**TiO2 (rutile): matching a target minimum direct gap by varying the thickness of a film with (001) faces**

The question was at which thickness of a film with (001) faces the minimum direct gap of TiO2 (rutile) reached 2.68 eV, within 0.03 eV. We answered it with LDA calculations in CP2K. Runs were possible only at 5.8, 8.8, 11.7 and 14.6 Å.

The search began at 11.7 Å, which gave 2.28 eV. The value lay below the target. One run could not tell us which way to move. At 14.6 Å, we got 2.18 eV. We had gone the wrong way. We turned back and ran at 8.8 Å. It gave 2.44 eV. That moved toward the target, but too little. We went further, to 5.8 Å. It gave 2.69 eV. This lay within the tolerance of the target, so we stopped.

All runs described above are collected here, in the order in which they were done.

| thickness (Å) | minimum direct gap (eV) |
|---|---|
| 11.7 | 2.28 |
| 14.6 | 2.18 |
| 8.8 | 2.44 |
| 5.8 | 2.69 |